The pressure required for the volume per atom of LiBr (rock salt) to reach 17.3 Å³, within a tolerance of 0.2 Å³, is located by a series of PBEsol runs in Quantum ESPRESSO. The accessible settings were limited to 0, 5, 10 and 15 GPa, and no intermediate values were considered.

The first run, at 10 GPa, gives 16.0 Å³. The current value was too low. Given that pressure lowers the volume per atom, a run at 5 GPa was carried out, and 17.4 Å³ was found. The target of 17.3 Å³ is thus met within the tolerance, and no further runs were required. An interpolated setting of about 5.36 GPa is obtained for a value of exactly 17.3 Å³.